## Finding the share of Sb replaced by P that gives In4Sb3As (Amm2) the formation energy we want

The question here is simple: which share of Sb replaced by P gives In4Sb3As (Amm2) a formation energy of -0.225 eV/atom, to within 0.005 eV/atom? We answer it step by step with PBE calculations in VASP. You cannot pick any setting you like, though. A run can be carried out at 0, 33.3, 66.7 and 100 % only.

Starting at 0 %, we obtain -0.131 eV/atom.

Our first run sat at one end of the range of settings, and the value it gave was too high. The only way forward is towards the other end, so we try 66.7 % next and obtain -0.166 eV/atom.

We moved in the right direction, but not by enough. The next run is further on, at 100 %, and gives -0.224 eV/atom.

This is near enough to -0.225 eV/atom, so we stop after three runs.

Here, in order, is the full list of runs that we have just worked through.

| share replaced (%) | formation energy (eV/atom) |
|---|---|
| 0 | -0.131 |
| 66.7 | -0.166 |
| 100 | -0.224 |